YCd4SbO4 (P4/mmm): finding the share of O replaced by S that gives a chosen density

For YCd4SbO4 (P4/mmm), the density depends on the share of O replaced by S. Runs with PBE in CP2K are used to find where it equals 6.05 g/cm³, within 0.06 g/cm³. Calculations can be run only at the settings 0, 25, 50, 75 and 100 %.

At 100 %, the calculation yields 5.12 g/cm³. With the first run at the edge of the range and its value too low, one side of the range is closed. The next run is at 75 %. Its value is 5.34 g/cm³. The target is still ahead. The next setting, 25 %, gives 6.02 g/cm³. With this result the target is met within the tolerance. In total the search took three runs.